Among 11 crystals that contain hafnium, a crystal is sought whose formation energy equals -0.7575 eV/atom, within 0.1000 eV/atom. Each candidate is calculated in turn with SevenNet-0 in SevenNet. Known values of the mean atomic mass for all candidates appear in the table below.

<table>
<tr><th>candidate</th><th>structure</th><th>mean atomic mass (u)</th></tr>
<tr><td>Zr2HfSn3O9</td><td>Cmmm</td><td>57</td></tr>
<tr><td>BaNaHfBiO6</td><td>P4_2/mmc</td><td>64</td></tr>
<tr><td>HfTiSi2O8</td><td>I-4</td><td>34</td></tr>
<tr><td>HfNiRuSi2</td><td>I-4m2</td><td>79</td></tr>
<tr><td>HfPtSn</td><td>half-Heusler</td><td>164</td></tr>
<tr><td>Sr2ZrHfO6</td><td>Pmm2</td><td>54</td></tr>
<tr><td>ZrHfCo4Si4</td><td>C2/m</td><td>62</td></tr>
<tr><td>HfSiSe4</td><td>P-4m2</td><td>87</td></tr>
<tr><td>Zr3HfS8</td><td>P-42m</td><td>59</td></tr>
<tr><td>ZrHf2CN</td><td>R3m</td><td>95</td></tr>
<tr><td>KLaHf2O6</td><td>Pmm2</td><td>63</td></tr>
</table>

Among crystals that contain hafnium, a higher mean atomic mass has mostly gone with a higher formation energy in earlier results. The choice of candidate follows this. As a starting point, HfSiSe4 is calculated, giving a formation energy of -0.5398 eV/atom. This is too high, so a crystal with a lower mean atomic mass comes next: HfNiRuSi2, whose mean atomic mass is 79 u. It gives -0.7741 eV/atom. This crystal is therefore the one sought, and the search ends.